## Biaxial strain in the (001) plane needed for a given maximum zone-centre phonon frequency without LO shift in ZrSiS (P4/nmm)

This search varies the biaxial strain in the (001) plane for ZrSiS (P4/nmm). The target is a maximum zone-centre phonon frequency without LO shift of 357.09 cm⁻¹, give or take 3.00 cm⁻¹. The calculations use MACE-MPA-0+D3(BJ) in MACE 0.3.16. Calculations can be done for -2.4, -1.2, 0, +1.2 and +2.4 % and for no other setting.

The search begins with a run at 0 %, which gives 351.49 cm⁻¹. Too low so far. To find the direction, we try +1.2 %. The result is 340.61 cm⁻¹. The last step went the wrong way. The next run is at -2.4 %, on the other side. It gives 380.95 cm⁻¹. The results at -2.4 % and 0 % bracket the target. So we try -1.2 %, which lies between them. The result is 364.28 cm⁻¹. Neither -1.2 % nor 0 % gives a result within the tolerance. Their results lie on either side of 357.09 cm⁻¹. Of the two, 0 % comes closer, with 351.49 cm⁻¹. A straight line through both results meets the target at about -0.5 %.